The thickness of a film with (110) faces that gives InN (zinc blende) a chosen electron affinity

Task: find the thickness of a film with (110) faces at which the electron affinity of InN (zinc blende) reaches 4.643 eV, within 0.020 eV. Calculations with PBE in Quantum ESPRESSO answer this. The available settings are 3.6, 5.3, 7.1 and 8.9 Å, and nothing in between can be run.

The first run, at 3.6 Å, gives 4.314 eV. Already at an end of the range, the first run gave a value that is too low. That leaves settings on one side only. Next is 7.1 Å, which gives 4.657 eV. That meets the target: 7.1 Å, with 4.657 eV, after two runs.